## Finding the pressure that gives MoC (WC type) a chosen density

Using PET-OMat-S in UPET, we search for the pressure at which the density of MoC (WC type) comes to 8.83 g/cm³, allowing a deviation of 0.01 g/cm³. We can run the calculation only at 0, 3, 6, 9 and 12 GPa.

We start the search at 3 GPa, which gives 8.70 g/cm³. So far the value is too low. Given that pressure raises the density, the search turns to 9 GPa, where the calculation yields 8.84 g/cm³. The value falls within the tolerance, which concludes the search. The runs, interpolated, give 8.83 g/cm³ exactly at about 8.57 GPa.